### Matching a desired minimum direct gap among crystals that contain germanium

One of 14 crystals that contain germanium is wanted with a minimum direct gap of 1.987 eV, within 0.100 eV. Candidates are calculated one at a time with PBE, using the unnamed code. For every candidate, the mean nearest-neighbour distance is known from previous calculations, as the following table shows.

```
candidate,structure,mean nearest-neighbour distance (Å)
Zr2GeO6,P-3m1,2.12
Si2GeO6,C222,1.64
GePN3,Amm2,1.70
Zr3GeO8,P2/m,2.02
HfGeO3,cubic perovskite,2.22
GeSnO2,Imma,2.13
Zn4SiGeO8,I-4,1.79
Si3GeO8,Cmmm,1.79
Sc2Ge3Te3Se3,C2/m,2.79
Mg2ZnGeO4,Amm2,2.01
SiGeSn2O8,Cmm2,1.89
GeI2,rutile,3.01
SiGe5N8,Pm,1.82
SiGeO4,Pmmm,1.83
```

The choice is guided by a trend seen in earlier results for crystals that contain germanium: those with a larger mean nearest-neighbour distance mostly have a smaller minimum direct gap.

1. The first candidate is HfGeO3, and its minimum direct gap comes out at 1.847 eV.
2. That is too low, so the next candidate should have a smaller mean nearest-neighbour distance: Zr2GeO6, with 2.12 Å. It gives 2.257 eV.
3. A straight line through the last two results puts the target at a mean nearest-neighbour distance of about 2.19 Å. Of the crystals left, GeSnO2 comes closest with 2.13 Å, and it gives 2.063 eV.

With that, the target of 1.987 eV is met within the tolerance, and the search has found its crystal after three runs.